Calculations with PET-OMAD-S+D3(BJ) in UPET 0.3.1 determine the share of Sb replaced by Te at which Al5GaSb6 (Cm) has a lattice parameter c of 8.5982 Å, to within 0.0010 Å. The available settings are limited to 0, 5.56, 8.33 and 16.67 %.

First run, at 5.56 %: 8.6012 Å.
Since the value is too high and a single run gives no direction, the next run is at 0 %. Result: 8.5980 Å.
This meets the target of 8.5982 Å within tolerance, so no further runs are needed.
Interpolation between runs puts exactly 8.5982 Å at about 0.35 %.